Target: a mean nearest-neighbour distance of 2.6668 Å for NbCoRhRu (Pmmm), within 0.0007 Å, to be reached by adjusting the biaxial strain in the (001) plane. Runs use PBEsol in VASP. Calculations are available at 0, +1.5, +3 and +4.5 % and at no other settings.

Run one is at 0 % and gives 2.6502 Å. Next run: +3 %, chosen because the value is too low and stretching a crystal usually moves its atoms apart. It gives 2.6689 Å. The results at 0 % and +3 % bracket the target. A run at +1.5 %, in between, gives 2.6671 Å. This is within the tolerance, so the search ends.

The runs, in the sequence they were carried out:

| strain (%) | mean nearest-neighbour distance (Å) |
|---|---|
| 0 | 2.6502 |
| 3 | 2.6689 |
| 1.5 | 2.6671 |